PBE calculations in VASP are run one candidate at a time to find which of 14 crystals that contain bismuth has a formation energy of -2.65 eV/atom, within 0.09 eV/atom.

Known values of mean atomic mass for all candidates are as follows.

| candidate | mean atomic mass (u) |
|---|---|
| GaBiO3 (R32) | 65.3 |
| Y4GaPd4Bi (P4/m) | 106.0 |
| La2AlBiO6 (P-6m2) | 61.0 |
| Ca3BiPO7 (I4mm) | 39.3 |
| BiSb (R3m) | 165.4 |
| MgSnBi2 (R3m) | 140.2 |
| GaTlBi2 (P4/mmm) | 173.0 |
| AuHg2Bi (F-43m) | 201.8 |
| Cd2BiTe6N (P31m) | 121.3 |
| Cd3BiP (Cmme) | 115.4 |
| NbGaBi (Cc) | 123.9 |
| BeBi3PS4 (P-43m) | 88.4 |
| AlGa2Bi2N (I-4m2) | 99.7 |
| K6Na3MnBi4 (P6_3/mmc) | 85.3 |

Among crystals that contain bismuth, a higher mean atomic mass has mostly gone with a higher formation energy in earlier results. The search uses this as a guide. The first candidate is Cd3BiP, with a formation energy of 0.11 eV/atom. Too high. Next comes La2AlBiO6, whose mean atomic mass is lower at 61.0 u, and it gives -2.70 eV/atom. With the target of -2.65 eV/atom met within the tolerance, this crystal is the one that was looked for.